### Locating the biaxial strain in the (001) plane that gives Mg2Si (antifluorite) a chosen volume per atom

This brief seeks the biaxial strain in the (001) plane that brings the volume per atom of Mg2Si (antifluorite) to 20.943 Å³ within 0.040 Å³, using r2SCAN in GPAW 26.7.0. Runs can be performed only at -2.25, -1.5, -0.75 and 0 %.

Starting at 0 % gives 21.219 Å³. Current value: too high. As stretching a crystal usually gives it more volume, the search turns to −0.75 %, which returns 20.960 Å³. The search ends at −0.75 %: 20.960 Å³, within tolerance, after two runs.